I ask at which biaxial strain in the (0001) plane the mean nearest-neighbour distance of LiTaO3 (R-3c) reaches 2.005 Å, within 0.003 Å, and answer this with PET-OMat-S+D3(BJ) calculations in UPET 0.3.1. For this question I was limited to 0, +1.5, +3 and +4.5 %.

I start at 0 % and obtain 1.956 Å. At this point my result was too low. It is known that stretching a crystal usually moves its atoms apart, so the next setting I chose was +3 %, and it yielded 2.013 Å.

With the target bracketed by 0 % and +3 %, I try +1.5 %, which lies between the two, and find 1.998 Å. I end this search without a suitable setting. The target of 2.005 Å falls between the results of the neighbouring settings +1.5 % and +3 %, and both lie outside the tolerance. The better of them is +1.5 %, giving 1.998 Å. A straight-line estimate between them puts the target near +2.2 %.